The question was which of 16 crystals of space group R-3 had a volume per atom of 10.641 Å³, within 0.400 Å³. We calculated the volume per atom one candidate at a time, with PBE in VASP. The table below lists the known mean atomic mass of each candidate.

<table>
<tr><th>candidate</th><th>mean atomic mass (u)</th></tr>
<tr><td>CoNiC2O6</td><td>23.8</td></tr>
<tr><td>CaSnO3</td><td>41.4</td></tr>
<tr><td>Al2O3</td><td>20.4</td></tr>
<tr><td>LiSbO3</td><td>35.3</td></tr>
<tr><td>MgOsO3</td><td>52.5</td></tr>
<tr><td>SmFe6Se8</td><td>74.5</td></tr>
<tr><td>CaLi3MnP3</td><td>26.1</td></tr>
<tr><td>Ce2AlGaO6</td><td>47.3</td></tr>
<tr><td>LiAsO3</td><td>26.0</td></tr>
<tr><td>TiTeH2O6</td><td>27.3</td></tr>
<tr><td>GaInO3</td><td>46.5</td></tr>
<tr><td>MgHgC2O6</td><td>34.5</td></tr>
<tr><td>LuTiB2O6</td><td>34.0</td></tr>
<tr><td>Li16Nb2N8O</td><td>15.7</td></tr>
<tr><td>Li8HfO6</td><td>22.0</td></tr>
<tr><td>VCr3Te6</td><td>97.3</td></tr>
</table>

The choice followed earlier results for crystals of space group R-3. In these, the volume per atom was mostly larger where the mean atomic mass was higher. A first calculation on Li8HfO6 gave a volume per atom of 8.988 Å³. Too low. The next candidate needed a higher mean atomic mass. TiTeH2O6 had 27.3 u and gave 8.682 Å³. This time the rule of thumb failed. TiTeH2O6 was further from the target. So mean atomic mass was not all that counted, and we continued. As the last result is too low, we move to LiSbO3, whose mean atomic mass is higher at 35.3 u, and obtain 11.865 Å³. The linear estimate gave a mean atomic mass of about 32.2 u. LuTiB2O6, at 34.0 u, was the nearest candidate left. Its result was 10.447 Å³. That was within the tolerance, so this crystal was the one sought. No more crystals were tried.